The target is an in-plane stress of -1.1 GPa for Cd2TeSe (P3m1), within 0.2 GPa. I varied the biaxial strain in the (0001) plane and calculated each setting with PET-OMat-S in UPET. The settings available to me are -3, -1.5, +1.5 and +3 %, and nothing in between.

The first run, at +3 %, gives 1.9 GPa.

Right now the value is too high. Since more stretching needs more tensile stress, I moved to -1.5 %. The value there is -1.1 GPa. That is within the tolerance, so the search stops here.